We determine the biaxial strain in the (001) plane at which the volume per atom of GeO2 (rutile) reaches 9.479 Å³, within 0.010 Å³, using PET-OMAD-S calculations in UPET. Calculations are available only at -1, -0.5, 0, +0.5 and +1 %.

Starting at 0 %, we obtain 9.418 Å³. The value so far is too low. Since stretching a crystal usually gives it more volume, the next run used +0.5 %, which gave 9.483 Å³. The target of 9.479 Å³ is thus met within the tolerance, and the search stops here.